### Searching crystals of space group R3m for a target minimum direct gap

The task is to find, among 13 crystals of space group R3m, one with a minimum direct gap of 2.60 eV within 0.08 eV. Candidates are calculated one after another using rSCAN in VASP. Each crystal structure was first relaxed with PBEsol, and the calculations were then performed on the relaxed structures.

The mean atomic mass needs no calculation, as it is known for all candidates. It is shown in the table below.

```
candidate   mean atomic mass (u)
YSc2Al2N5                   30.3
InAlN2                      42.5
GePbTeS                    109.9
Al2B3N5                     15.6
MgGeN2                      31.2
Si7SnC8                     25.7
MgPbSeS                     85.6
MgCdSeS                     61.9
SiSn                        73.4
Pb5Te2SeS2                 143.4
ZrGe2N4                     41.8
Sc2GaIn2N5                  45.9
HgZnTe2                    130.3
```

To guide the choice, we rely on earlier results for crystals of space group R3m: where the mean atomic mass is higher, the minimum direct gap is mostly smaller.

1. Our first candidate, Pb5Te2SeS2, gives 1.42 eV.
2. To bring the value up, we pick a crystal with a lower mean atomic mass: MgPbSeS, at 85.6 u. This gives 1.60 eV.
3. The result is below the target, so we move to a crystal with a lower mean atomic mass. We choose Sc2GaIn2N5 (45.9 u), which gives 1.93 eV.
4. The value lies below the target, and the next choice is therefore Si7SnC8, with a lower mean atomic mass of 25.7 u. Its result is 2.63 eV.

The target of 2.60 eV is met within the tolerance, so this is the crystal we wanted.